### Finding a wanted effective electron mass among crystals that contain zinc

We search 11 crystals that contain zinc for one with an effective electron mass of 0.360 mₑ, within 0.010 mₑ. Each candidate is calculated in turn with PBE in GPAW. We took the structures as relaxed with PBEsol and did not relax them again. Here are the band gaps of the candidates, from calculations done before.

| candidate | structure | band gap (eV) |
|---|---|---|
| MgZnSi2S6 | P1 | 2.67 |
| ZnSiN2 | P3m1 | 0.77 |
| ZnGa2Se4 | I-4 | 1.58 |
| ZnCdSeS | Pmm2 | 1.02 |
| Zn2BeHgTe2Se2 | Pmm2 | 0.42 |
| ZnCd6S7 | Cm | 1.24 |
| ZnS | wurtzite | 2.29 |
| HfZn2SiO6 | R3 | 3.54 |
| Mg3Zn2CdSe6 | P31m | 1.59 |
| Zn3Cd3Se5S | P3m1 | 0.68 |
| Y6ZnSiN8 | Pm | 1.29 |

Among crystals that contain zinc, a larger band gap has in earlier results mostly gone with a larger effective electron mass, and we use this to pick the next candidate.

Our first choice is ZnCdSeS, with a result of 0.112 mₑ. We need a higher value, so we choose ZnS with its larger band gap of 2.29 eV. It gives 0.182 mₑ. That falls short. A crystal with a larger band gap is next, namely HfZn2SiO6 at 3.54 eV, giving 0.365 mₑ. This crystal meets the target of 0.360 mₑ, so the search stops after three runs.